To find the biaxial strain in the (0001) plane at which SnS2 (CdI2 type) has a density of 4.633 g/cm³ (within 0.004 g/cm³), I ran LDA calculations in VASP. We can run the calculations at -1, -0.5, 0, +0.5 and +1 % and at no other setting.

Starting at -0.5 %, the result is 4.675 g/cm³. So far the value is too high. The next setting follows from the fact that stretching a crystal usually lowers its density, which points to 0 %. Its result is 4.654 g/cm³. The straight line through the two most recent points crosses the target at about +0.50 %. Running at +0.5 %, the nearest option, gives 4.634 g/cm³. This is close enough to 4.633 g/cm³, and the search ends after three runs.